Which of 11 crystals of three elements has a density of states near the Fermi level of 0.24 states/eV per atom, to within 0.02 states/eV per atom? To answer this, the density of states near the Fermi level is calculated with rMS-RPBEl in VASP for one candidate at a time. The table below gives the mean atomic mass of every candidate, which is known in advance.

| candidate | structure | mean atomic mass (u) |
|---|---|---|
| HfInCu2 | Heusler | 105.10 |
| Ti3Co4Pt | R-3m | 71.80 |
| CaCuAs | P6_3/mmc | 59.52 |
| Er3InN | Pm-3m | 126.12 |
| Sc2TiN3 | P-3m1 | 29.97 |
| TiAlPt2 | P4/mmm | 116.25 |
| Al4Ni3Ru | P4/mmm | 48.13 |
| ZrNbN2 | P4/mmm | 53.04 |
| Sr3ZnO | Pm-3m | 68.85 |
| Cu3AsS4 | P-43m | 49.23 |
| SrTaO3 | cubic perovskite | 63.31 |

Among crystals of three elements, a higher mean atomic mass has in earlier results mostly gone together with a higher density of states near the Fermi level. The search draws on this tendency.

The first calculation, for CaCuAs, gives a density of states near the Fermi level of 0.12 states/eV per atom. To raise the result, the search moves to a higher mean atomic mass, selecting SrTaO3 (63.31 u). The value obtained is 0.23 states/eV per atom. The result matches the target of 0.24 states/eV per atom, so this crystal is the one sought.